# A search of crystals that contain tin for a specified band gap

Using PBEsol in VASP, we compute the band gap of 11 crystals that contain tin one by one until a candidate reaches 1.558 eV within 0.100 eV.

Earlier calculations provide the mean nearest-neighbour distance of each candidate, listed in the following table.

| candidate | structure | mean nearest-neighbour distance (Å) |
|---|---|---|
| ZnIrRuSn | P4mm | 2.66 |
| SnClF | P4/nmm | 2.65 |
| Ba2TaSnO6 | R-3m | 2.20 |
| NaLiLa2Sn4O12 | Pm | 2.11 |
| Ca3ZrSn2O9 | Cmmm | 2.13 |
| Cd2SnTeSe2 | Imm2 | 2.87 |
| Hf3SnO8 | C222 | 2.05 |
| Ni3CuAg2Sn2 | Pmm2 | 2.59 |
| Mg4SnSe3S2 | R-3m | 2.70 |
| SiSn3O8 | P2 | 1.90 |
| NbSn2BiO6 | Pmm2 | 2.06 |

The choice of candidates follows a trend seen in earlier results for crystals that contain tin. In these, a larger mean nearest-neighbour distance usually comes with a smaller band gap.

1. The search begins with Mg4SnSe3S2, which yields 0.873 eV.
2. Since the result is too low, the next candidate has a smaller mean nearest-neighbour distance. Ni3CuAg2Sn2 (2.59 Å) gives 0.000 eV.
3. The rule of thumb fails for Ni3CuAg2Sn2, whose result lies further from the target. The mean nearest-neighbour distance alone thus does not determine the result, and we continue. To bring the value up, we move to Ba2TaSnO6, which has a smaller mean nearest-neighbour distance (2.20 Å). Its result is 0.000 eV.
4. A smaller mean nearest-neighbour distance should raise the result, so we calculate SiSn3O8, with 1.90 Å, and find 1.607 eV.

The crystal thus meets the target of 1.558 eV, and no further candidate is needed.